To find the biaxial strain in its plane that gives NbReMo2S8 (single layer) an electron affinity of 4.61 eV (within 0.02 eV), I ran a series of HSE06 calculations in VASP 6.6.1. Before these calculations, the structures had been relaxed with a different method, PBEsol. The set of settings is fixed at 0, +1, +2 and +3 %, and runs outside that set are not possible.

Starting at 0 %, the calculation gives 4.34 eV. The first run used a setting at one end of the range, and its value came out too low. That leaves only the settings on one side, so the next run uses +1 %. It gives 4.47 eV.

Drawing a straight line through the last two points puts the target near +2.1 %. I used +2 %, the closest available setting, and got 4.60 eV. That falls within the tolerance around the target, which ends the search.